## Target transverse speed of sound: a search across crystals of space group I4/mmm that contain fluorine

To find which of 9 crystals of space group I4/mmm that contain fluorine has a transverse speed of sound of 3.391 km/s within 0.060 km/s, I calculated the candidates one by one with PBEsol in VASP.

From earlier calculations, I have the following values of mean nearest-neighbour distance for the candidates.

```
candidate    mean nearest-neighbour distance (Å)
K2MgH2F2                                    2.22
K2MgF4                                      2.17
Zn3Br4F2                                    2.23
Na2MgF4                                     2.01
Li3Cl2F                                     2.11
Sr2Ti2P2OF2                                 2.33
Cs2HgF4                                     2.45
Zn2CdBr4F2                                  2.32
Rb2MgF4                                     2.24
```

Earlier results for crystals of space group I4/mmm that contain fluorine show that those with a larger mean nearest-neighbour distance mostly have a lower transverse speed of sound. I used this to guide the choice of the next candidate.

Starting with Li3Cl2F, I obtain 3.109 km/s.

Since the result falls short of the target, the next candidate has a smaller mean nearest-neighbour distance. I took Na2MgF4 (2.01 Å) and obtained 3.443 km/s.

This crystal is therefore the one I was looking for.